At what pressure does the Fermi velocity of TiN (rock salt) come to 7.72 ×10⁵ m/s, within 0.01 ×10⁵ m/s? To find out, calculations were run with LDA in CP2K. Calculations are available only at the settings 0, 3, 6, 9 and 12 GPa.

The search begins at 0 GPa, where the result is 7.51 ×10⁵ m/s. The result of the first run, made at an end of the range, is too low. Only settings on one side are left, and 6 GPa comes next, giving 7.65 ×10⁵ m/s. From the last two runs, a linear estimate puts the target at roughly 9.0 GPa. At 9 GPa, the nearest setting available, the result is 7.72 ×10⁵ m/s. Since this value is within the tolerance of the target value, no further runs are needed.